The goal is a maximum zone-centre phonon frequency without LO shift of 506 cm⁻¹, within 20 cm⁻¹. We test 15 crystals with the wurtzite structure one by one, using PBE in VASP.

Earlier calculations give the bulk modulus of each candidate:

| candidate | bulk modulus (GPa) |
|---|---|
| GaN | 170.88 |
| AlP | 81.58 |
| InSb | 36.47 |
| ZnO | 129.28 |
| CuCl | 48.41 |
| SiC | 213.23 |
| BeTe | 56.39 |
| CuBr | 42.63 |
| BeS | 92.39 |
| ZnTe | 43.42 |
| ZnS | 69.39 |
| LiCl | 24.57 |
| CuI | 39.10 |
| InP | 59.54 |
| GaSb | 45.09 |

In earlier results for crystals with the wurtzite structure, a higher maximum zone-centre phonon frequency without LO shift mostly comes with a higher bulk modulus. Candidates are chosen with this in mind.

A first calculation, for CuCl, gives 247 cm⁻¹. Since this is too low, a crystal with a higher bulk modulus is taken next: ZnO, with a bulk modulus of 129.28 GPa, which gives 509 cm⁻¹. The result for ZnO is 509 cm⁻¹, within the tolerance. The search needed two runs.